**Crystals of space group P4/mbm: a search on formation energy**

Question: which of 9 crystals of space group P4/mbm has a formation energy of -2.819 eV/atom, within 0.040 eV/atom? We calculate the formation energy one candidate at a time, using MACE-MPA-0+D3(BJ) in MACE 0.3.16. Known values of mean atomic mass for the candidates:

```
candidate  mean atomic mass (u)
LiTaO3                     47.2
NaSbO3                     38.5
SrTiO3                     36.7
NaTaO3                     50.4
Sr2ZrHfO6                  54.1
SrHfO3                     62.8
NaNbO3                     32.8
SrZrO3                     45.4
Sr2HfTiO6                  49.8
```

In earlier results for crystals of space group P4/mbm, candidates whose mean atomic mass is higher mostly have a formation energy that is lower. We rely on this when choosing. For NaSbO3, the first candidate, we get -1.805 eV/atom. The result is above the target. The next candidate should have a higher mean atomic mass. We take Sr2ZrHfO6, whose mean atomic mass is 54.1 u, and get -3.563 eV/atom. A linear estimate from the last two points suggests a mean atomic mass near 47.5 u. The closest remaining crystal is LiTaO3, at 47.2 u. The result is -2.817 eV/atom. The result is close enough to the target. So this crystal is the one we wanted.